Calculations with HISS+SOC in the unnamed code were made, one candidate at a time, to find which of 8 crystals that contain zinc reached a minimum direct gap of 2.8 eV, within 0.1 eV. Relaxation of the crystal structures had been carried out beforehand with r2SCAN. The mean atomic mass of each candidate was already known and is listed in the following table.

<table>
<tr><th>candidate</th><th>structure</th><th>mean atomic mass (u)</th></tr>
<tr><td>MgZn2Te3</td><td>Cmc2_1</td><td>89.64</td></tr>
<tr><td>ZnCu2GeSe4</td><td>I-4</td><td>72.62</td></tr>
<tr><td>ZnTe</td><td>R3m</td><td>96.49</td></tr>
<tr><td>ZnS</td><td>R3m</td><td>48.72</td></tr>
<tr><td>ZnS</td><td>P6_3mc</td><td>48.72</td></tr>
<tr><td>ZnSe</td><td>R3m</td><td>72.18</td></tr>
<tr><td>ZnGaAuSe3</td><td>Cm</td><td>94.83</td></tr>
<tr><td>ZnO</td><td>R3m</td><td>40.69</td></tr>
</table>

Earlier results for crystals that contain zinc showed that those with a higher mean atomic mass mostly had a smaller minimum direct gap, and this guided the choice of candidates.

Starting with ZnS (P6_3mc), the minimum direct gap was found to be 3.9 eV. As the result lay above the target, ZnSe was taken next for its higher mean atomic mass of 72.18 u, and it gave 2.7 eV. This was the crystal that had been sought, and the search ended there.